## A target maximum zone-centre phonon frequency without LO shift among crystals of space group Pm-3m that contain oxygen

Problem: which of 14 crystals of space group Pm-3m that contain oxygen has a maximum zone-centre phonon frequency without LO shift of 364.1 cm⁻¹, within 20.0 cm⁻¹? The maximum zone-centre phonon frequency without LO shift is calculated with PBEsol in VASP, one candidate at a time. Previous calculations provide the mean nearest-neighbour distance of all candidates. They are collected in the following table.

```
candidate  mean nearest-neighbour distance (Å)
Na3AgO                                  2.4894
Ba3GeO4                                 2.6882
Y4O                                     2.6400
Rb3BrO                                  2.9515
Sc4O                                    2.4312
Ca3PbO                                  2.6010
Na3ClO                                  2.4266
VO                                      1.9388
Li3AuO                                  2.1150
La4O                                    2.7615
Li3OF                                   1.9763
Rb3AuO                                  2.9656
K3AuO                                   2.8181
Na3AuO                                  2.4625
```

Earlier results for crystals of space group Pm-3m that contain oxygen show that those with a larger mean nearest-neighbour distance mostly have a lower maximum zone-centre phonon frequency without LO shift. This guides the choice of the next candidate.

The search begins with Li3OF, which gives 770.6 cm⁻¹.

The value is above the target. The next candidate, La4O, has a larger mean nearest-neighbour distance of 2.7615 Å and yields 283.8 cm⁻¹.

A straight line through the last two results puts the target at a mean nearest-neighbour distance of about 2.6320 Å. Of the remaining candidates, Y4O comes nearest (2.6400 Å). It gives 275.6 cm⁻¹.

For Y4O, the value moved away from the target. This shows that the mean nearest-neighbour distance is not the only factor. We continue. To raise the result, Na3AuO is taken next, with a smaller mean nearest-neighbour distance of 2.4625 Å. It gives 369.8 cm⁻¹.

This is the crystal that was looked for. The search took four runs.